A value of the strain along [001] under uniaxial stress is sought for which MgSiP2 (I-42d) has a transverse strain of −0.26 %, within 0.06 %. The transverse strain is calculated with PBE using GPAW. Runs are limited to the following settings: -1.6, -0.8, +0.8 and +1.6 %.

The search is begun at −0.8 %, where 0.29 % is found. So far the value is too high. It is known that a crystal that is stretched in one direction usually shrinks across it, and the search is therefore moved to +0.8 %, where −0.28 % results. The target of −0.26 % is thus reached within the tolerance, and the search ends here. Interpolation between the calculated points places exactly −0.26 % at roughly +0.744 %.